Exercise: at which thickness of a film with (001) faces does the minimum direct gap of BaS (rock salt) reach 2.089 eV, within 0.005 eV? We answer this with calculations using PBE in ABINIT. A calculation is possible at 9.6, 12.9, 16.1 and 19.3 Å, but at no other setting.

We start at 12.9 Å. The result is 2.124 eV. Too high. With one point we cannot tell which way to move. So we try 9.6 Å. The result is 2.167 eV. The last step went the wrong way. So the next run is at 19.3 Å, on the other side. It gives 2.066 eV. The target falls between the values at 12.9 Å and 19.3 Å. The next setting, 16.1 Å, lies between them. It gives 2.087 eV. That is within the tolerance, and no further run is needed.